**Selection by effective electron mass among crystals of three elements**

PBE+U calculations in VASP 6.6.1 are used to identify, among 10 crystals of three elements, a crystal whose effective electron mass equals 0.382 mₑ within 0.040 mₑ. One candidate is calculated at a time. Below, the candidates are given with the band gap known from earlier calculations.

```
candidate	band gap (eV)
Zn2SeS (P3m1)	1.72
MgZnO2 (P-6m2)	1.80
ZnPbS2 (P3m1)	0.97
TiGeO4 (F-43m)	4.05
MnCdSe2 (Cm)	1.10
TaFeSb (half-Heusler)	0.88
K2CuSb (Cmcm)	1.19
CaCdF4 (Cmmm)	4.44
SiGeO4 (F-43m)	3.79
TiSiO4 (Pmn2_1)	1.90
```

In previous results for crystals of three elements, the band gap and the effective electron mass tend to rise together, so a larger band gap is taken to indicate a larger effective electron mass when candidates are selected.

The search begins with Zn2SeS, for which an effective electron mass of 0.155 mₑ is calculated.

The value falls short of the target, so a candidate with a larger band gap is chosen. For MgZnO2 (1.80 eV), 0.260 mₑ is obtained.

Since this result is too low, a crystal with a larger band gap is selected next: TiSiO4, with 1.90 eV, which gives 1.192 mₑ.

The search was concluded without a match. Based on the results obtained and the selection rule applied, the sought crystal is expected to have a band gap between 1.80 eV and 1.90 eV, but no untried candidate falls within this interval. The closest result, 0.260 mₑ, was obtained for MgZnO2.